The task is to find the biaxial strain in the (11-20) plane giving Zn2CdS3 (P3m1) a volume per atom of 21.77 Å³, to within 0.03 Å³. Runs are done with Stillinger-Weber in LAMMPS. Runs are possible only at 0, +0.8, +1.6 and +2.4 %.

The first run, at 0 %, gives 21.35 Å³. The value so far is too low. Since stretching a crystal usually gives it more volume, the next run used +1.6 %, which gave 21.75 Å³. This is within tolerance of the target, so the search ends.